# Tuning the volume per atom of ScGaIn2N4 (Cmmm) by biaxial strain in the (001) plane

Task: find the biaxial strain in the (001) plane at which the volume per atom of ScGaIn2N4 (Cmmm) reaches 11.88 Å³, within 0.02 Å³. Calculations with CHGNet 0.3.0+D3(BJ) in the chgnet package answer this. Only the following settings are available for runs: -1.2, 0, +1.2 and +2.4 %.

Starting at -1.2 % gives 11.54 Å³. The value is too low. Since stretching a crystal usually gives it more volume, the next run uses +1.2 %, which gives 11.75 Å³. A straight line through the last two runs reaches the target near +2.7 %. The nearest available setting, +2.4 %, gives 11.89 Å³. That meets the target within the tolerance. The search stops here after three runs.

Below, the runs appear in the order in which they were made, with their results.

```
strain (%)  volume per atom (Å³)
-1.2                       11.54
1.2                        11.75
2.4                        11.89
```